**Selecting a crystal with a target electron affinity from single layers**

To identify a crystal with an electron affinity of 4.8 eV (tolerance 0.1 eV) among 13 single layers, r2SCAN calculations were run in the unnamed plane-wave code for one candidate at a time. The geometries used here were taken from earlier relaxations with rVV10. Earlier calculations had given the band gap of every candidate. These values are collected in the following table.

| candidate | band gap (eV) |
|---|---|
| SnSb2Te4 | 0.8 |
| PdS2 | 1.3 |
| TiGaCl6 | 0.3 |
| Ge2BrN | 1.3 |
| Al2Ge2Se5 | 0.3 |
| CrCoS2Br2 | 0.2 |
| AlB3P4 | 0.6 |
| Sc2TeSe2 | 1.4 |
| BN | 5.3 |
| FePTe3 | 0.3 |
| FeClO | 0.5 |
| BAs | 1.0 |
| SnS2 | 1.8 |

Earlier results for single layers showed that those with a larger band gap mostly had a smaller electron affinity. This guided the choice of candidates. For CrCoS2Br2, the first crystal calculated, the result was 6.1 eV. Since the value exceeded the target, the next candidate had a larger band gap. This was Sc2TeSe2 (1.4 eV), which gave 4.6 eV. The result was too low, so a crystal with a smaller band gap was chosen next: Ge2BrN, with a band gap of 1.3 eV. It gave 4.4 eV. The rule of thumb failed for Ge2BrN, whose result lay further from the target. The band gap alone was therefore not decisive, and the search went on. The next candidate, BAs, was chosen for its smaller band gap of 1.0 eV, because the previous value was too low. It gave 4.1 eV. The result of BAs did not follow the expected trend and moved away from the target. This indicated that the band gap did not account for everything, and the search proceeded. As the last result was too low, the search moved to a smaller band gap and took TiGaCl6 (0.3 eV), giving 5.4 eV. A linear estimate from the two most recent results put the target near a band gap of 0.6 eV. The closest remaining candidate was AlB3P4, with 0.6 eV, which yielded 4.9 eV. This crystal met the requirement, and the search ended after six runs.